Pressure required for a target lattice parameter b in PbAs2S4 (Pnma)

Target: a lattice parameter b of 3.724 Å for PbAs2S4 (Pnma), to within 0.003 Å. Variable: pressure. Calculations: PET-MAD-S 1.6, UPET. Calculations are available only at 0, 1.5, 3 and 6 GPa.

Run 1: 0 GPa, result 3.752 Å. It is known that pressure usually shortens the lattice parameters. As the value so far is too high, the search continued with 1.5 GPa. The result was 3.739 Å. A straight line through the last two runs reaches the target at about 3.2 GPa. The nearest available setting is 3 GPa, which gives 3.724 Å. This meets the target within the tolerance. No further runs were made.